This entry determines, by revPBE calculations in SIESTA 5.4.2, the shear strain between [001] and [010] at which Zr2InNiAu (Cmmm) attains a mean nearest-neighbour distance of 2.720 Å within 0.001 Å. The available settings are limited to 0, +1.2, +2.4 and +3.6 %. No other settings can be run.

Beginning with 0 %, I get 2.723 Å. I began at an extreme setting, and the value came out too high. That leaves the settings on a single side, and of these I take +1.2 % next. The result is 2.720 Å. This result lies close enough to 2.720 Å, and the search ends after two runs.